The question was which of 14 crystals that contain beryllium has a band gap of 3.038 eV, within 0.300 eV. The band gap had to be calculated with PBE in FLEUR MaX-R8.1 for one candidate at a time. All structures had first been relaxed with PBEsol, and the calculations were made on those. The known values of mean atomic mass for the candidates are these:

| candidate | mean atomic mass (u) |
|---|---|
| BeS (zinc blende) | 20.5 |
| BeCd2HgSe4 (Pmm2) | 93.8 |
| HfBe2Co (Heusler) | 63.9 |
| YNbBe2Si2 (P-3m1) | 42.7 |
| BeCdO2 (Pmn2_1) | 38.4 |
| MgBe2N2 (P-3m1) | 14.1 |
| BeS (wurtzite) | 20.5 |
| Zn2Be2Te3S (Cm) | 70.5 |
| ZnBeS2 (P-4m2) | 34.6 |
| BeO (P4_2/mnm) | 12.5 |
| BeO (wurtzite) | 12.5 |
| KBeSb (P6_3/mmc) | 56.6 |
| ZnBeSe2 (P3m1) | 58.1 |
| BeTe (wurtzite) | 68.3 |

For crystals that contain beryllium, earlier results indicate that the band gap is mostly smaller where the mean atomic mass is higher. The choice of candidates followed this. Starting with BeO (wurtzite), I obtained a band gap of 7.639 eV. As the value was too high, I moved to HfBe2Co, whose mean atomic mass of 63.9 u is higher. It gave 0.000 eV. A straight line through the last two results puts the target at a mean atomic mass of about 43.5 u. Of the candidates left, YNbBe2Si2 comes nearest, at 42.7 u, and it gave 0.000 eV. To bring the value up, the next crystal needed a lower mean atomic mass. I took MgBe2N2, with 14.1 u, and the result was 4.127 eV. To bring the value down, the next crystal needed a higher mean atomic mass. I took BeS (wurtzite), with 20.5 u, and the result was 3.616 eV. From a linear estimate through the last two results, a mean atomic mass of about 27.7 u would be needed. The nearest candidate left was ZnBeS2, at 34.6 u, giving 3.102 eV. That result identifies the crystal I was looking for, and no further candidates were examined.